# Pressure as a control parameter for the minimum direct gap of ScInW2O8 (P-3m1)

The target is a minimum direct gap of 2.322 eV for ScInW2O8 (P-3m1), with an accepted deviation of 0.050 eV. The required pressure is found from a series of WC calculations in PySCF 2.15.1. The crystal structures used here had been relaxed beforehand with r2SCAN. Runs are restricted to the settings 0, 2, 4, 6 and 8 GPa.

The search is started at 0 GPa, where 3.364 eV is found.

With the first run made at a limit of the range and its value too high, settings on only one side are left for consideration. 4 GPa is selected next. The result is 2.691 eV.

A straight line through the last two runs reaches the target at about 6.2 GPa. The nearest available setting, 6 GPa, is used next and gives 2.476 eV.

A linear estimate places the target at about 7.4 GPa. Since 8 GPa is the nearest setting available, the next run is made there, with a result of 2.299 eV.

With this result inside the tolerance, the search is complete after four runs.